The aim is to find the pressure that gives La2ScGaO6 (Fm-3m) a density of 6.91 g/cm³, within 0.03 g/cm³. This is worked out with a series of calculations using MACE-MPA-0 in MACE. Runs are possible at 0, 5, 10, 15 and 20 GPa, and at no other settings.

At 0 GPa, the first calculation comes out at 6.41 g/cm³. With the current value too low, we can use a simple physical fact. Pressure raises the density. Following this, the search moves to 5 GPa and obtains 6.59 g/cm³. On a straight line through the last two points, the target sits at about 13.9 GPa. The closest setting available is 15 GPa, with a result of 6.89 g/cm³. This meets the target of 6.91 g/cm³ within the tolerance, so no further runs are needed. In all, the search took three runs.